Which of these 14 crystals of space group C2/c has a minimum optical phonon frequency of 15.92 cm⁻¹, give or take 3.00 cm⁻¹? We work through them one by one with PET-OMat-S runs in UPET. From earlier calculations we already know the bulk modulus for every candidate. Here they are:

```
candidate,bulk modulus (GPa)
Ni2Pd,188.59
Ba2MnO3,64.55
Sr2MnO3,67.81
Pt4B3,202.89
Li5HfP3,46.20
PtP2,125.72
Rb3GaP2,11.50
K3GaP2,14.00
PdAs2,75.19
Fe4B3,232.53
Co4B3,260.30
KFeTe2,13.61
Pd3Ir,194.94
AlCuW2O8,155.10
```

Earlier work on crystals of space group C2/c suggests a rule of thumb: where the bulk modulus is higher, the minimum optical phonon frequency is mostly higher too. We follow it here.

Starting with PdAs2: 70.56 cm⁻¹. Too high, so we chose Rb3GaP2, with a lower bulk modulus of 11.50 GPa. It gives 16.97 cm⁻¹. This one fits 15.92 cm⁻¹ within the tolerance, so the search ends here after two runs.